## Search over shear strain between [001] and [110] for a chosen mean nearest-neighbour distance of KTaO3 (cubic perovskite)

Using SevenNet-0 in SevenNet, I search for the shear strain between [001] and [110] that gives KTaO3 (cubic perovskite) a mean nearest-neighbour distance of 2.1717 Å, with a tolerance of 0.0005 Å. Calculations can be run at 0, +1.8, +3.6 and +5.4 %, but not at values in between or beyond these.

Starting at 0 %, I get 2.1820 Å.

Because the first run, at the end of the range, gave a value that was too high, I could only move in one direction. I chose +1.8 % and obtained 2.1784 Å.

A straight line through the last two runs reaches the target at about +5.1 %. The nearest available setting is +5.4 %, which gives 2.1716 Å.

With that, the target is met and no further runs are needed.